This search looks for the pressure at which the band gap of AlFeO3 (R32) equals 0.665 eV, with a tolerance of 0.004 eV. The calculations are done with PBEsol in the unnamed plane-wave code. The accessible settings are limited to 0, 2, 4 and 6 GPa.

Run one is made at 0 GPa and gives 0.749 eV. A value too high at the extreme setting leaves settings on one side only. Of these, 4 GPa comes next. Its result is 0.695 eV.

A straight line through the last two runs reaches the target at about 6.2 GPa. The nearest available setting is 6 GPa, which gives 0.666 eV. The target was 0.665 eV. This result is within the tolerance, so no further run is needed.

The table gives every run in order of execution.

| pressure (GPa) | band gap (eV) |
|---|---|
| 0 | 0.749 |
| 4 | 0.695 |
| 6 | 0.666 |